## Step by step: setting the in-plane stress of Sb2S3 (C2/m) with the biaxial strain in the (001) plane

We look for the biaxial strain in the (001) plane at which Sb2S3 (C2/m) has an in-plane stress of -1.20 GPa. A result within 0.20 GPa of this counts as a match. All runs use PBE+D3(BJ) in the unnamed code. Only the following settings are open to us for calculations: -3, -1.5, +1.5 and +3 %. Any answer must come from one of these.

We begin at -3 %. This first run gives -2.31 GPa. At this point the result is too low. Here a basic fact helps us: more stretching needs more tensile stress. Following it, we choose +1.5 % for the next run and obtain 1.00 GPa. If we draw a straight line through the last two results, it meets the target at roughly -1.5 %. We take the closest available setting, -1.5 %, and get -1.13 GPa. This is within the tolerance, so we stop. In total the search needed three runs.